Which of the 8 sheets that contain tin has a band gap of 1.4 eV, within 0.1 eV? We calculate the band gap of one candidate after another with optB88-vdW in SIESTA. Earlier calculations provide the mean nearest-neighbour distance for each of the candidates, which we collect in the table below.

```
candidate          form  mean nearest-neighbour distance (Å)
ZrSnN2Cl2      2 layers                                 2.35
Zr2HfSnO8  single layer                                 2.12
SnSe2      single layer                                 2.78
ZrSnO4     single layer                                 2.13
SnO        single layer                                 2.19
HfSn2Se6   single layer                                 2.74
SnS2       single layer                                 2.63
SnO2       single layer                                 2.14
```

Among sheets that contain tin, a larger mean nearest-neighbour distance has mostly gone together with a smaller band gap in earlier results. This trend, which we apply only within sheets that contain tin, guides our choice.

The first candidate is SnO2, whose band gap comes out at 2.4 eV. Since the result is above the target, we turn to a crystal with a larger mean nearest-neighbour distance, namely SnS2 (2.63 Å). It gives 1.4 eV. This crystal satisfies the target of 1.4 eV, which ends the search.